This section seeks the strain along [0001] under uniaxial stress at which Sn3N4 (P6_3/m) attains a transverse strain of -0.4 %, to within 0.1 %, using PBE as implemented in CP2K. Calculations are available only at -2, -1, +1 and +2 %, so the answer can be given only in terms of these settings.

At +1 %, the initial run produces -0.2 %. The present value is too high. Given that a crystal that is stretched in one direction usually shrinks across it, the appropriate step is towards +2 %, and the run at that setting returned -0.5 %. No further calculation is required, as this result already lies within the tolerance.